We search 11 sheets that contain zinc for an electron affinity of 5.02 eV, allowing 0.07 eV. The candidates are calculated one after another with PBEsol, using GPAW.

For each candidate the band gap is already known from earlier calculations:

```
candidate    band gap (eV)
ZnSnI4Br2            1.199
ZnGeBr6              1.526
ZnCdF4               3.977
Mg2Zn2Br7Cl          3.667
ZnSnI6               0.917
Zn3CdBr8             3.460
Mg2ZnCl6             4.859
ZnCdCl4              4.135
ZnCdI4               2.184
ZnSnI2Br4            1.568
ZnCdBr4              3.396
```

Among sheets that contain zinc, a larger band gap mostly goes with a smaller electron affinity, according to earlier results. We use this to choose the next candidate.

1. The search starts with Mg2Zn2Br7Cl, which gives 3.50 eV.
2. Since the value is too low, we choose ZnSnI4Br2, whose band gap is smaller, at 1.199 eV. Its result is 5.13 eV.
3. From a straight line through the two latest results, we expect the target near a band gap of 1.366 eV. The nearest remaining candidate is ZnGeBr6, with 1.526 eV, which gives 5.36 eV.
4. Contrary to expectation, the result for ZnGeBr6 lies further from the target. The band gap is only a rough guide, and we continue. To bring the value down, we pick a crystal whose band gap is larger: ZnCdI4, at 2.184 eV. The result is 3.96 eV.
5. A linear estimate based on the last two results points to a band gap of about 1.686 eV. We take ZnSnI2Br4, whose band gap of 1.568 eV is closest among those left, and get 5.04 eV.

The search is therefore complete after five runs, and this crystal is the answer.